### Adjusting thickness of a film with (110) faces to reach a target surface energy in InN (zinc blende)

At which thickness of a film with (110) faces does InN (zinc blende) have a surface energy of 1.528 J/m², to within 0.001 J/m²? Calculations with r2SCAN in GPAW 26.7.0 are used to answer this. At present, the calculations can be carried out at 3.5, 7.1, 10.6 and 14.1 Å only.

At 3.5 Å, the first result is 1.280 J/m². Too low at the extreme setting means the remaining settings are all on one side. The next run uses 10.6 Å and returns 1.526 J/m². Next comes 14.1 Å, further along the same direction, because the last step was too small. The result is 1.528 J/m². That is close enough to 1.528 J/m², and the search stops after three runs.